For Al4GaAs5 (Cm), where does the mean nearest-neighbour distance hit 2.450 Å, to within 0.002 Å, as we vary the strain along [001] under uniaxial stress? We find out with PBEsol in GPAW. Keep in mind, though, that runs are possible at -3, -2, -1 and 0 % and nowhere in between.

Our opening run at -2 % yields 2.438 Å. What we have so far is too low. Physics helps here: stretching a crystal usually moves its atoms apart. Following that, the next setting is 0 %, and it gives 2.461 Å. From the last two runs, a straight line suggests about -1.0 %. So -1 % is next, being the nearest we have, and it comes out at 2.450 Å. That is close enough, and with three runs made the search is finished.

If you want the whole sequence at a glance, every run so far is in the table below, in the order it was made.

```
strain (%)  mean nearest-neighbour distance (Å)
-2                                        2.438
0                                         2.461
-1                                        2.450
```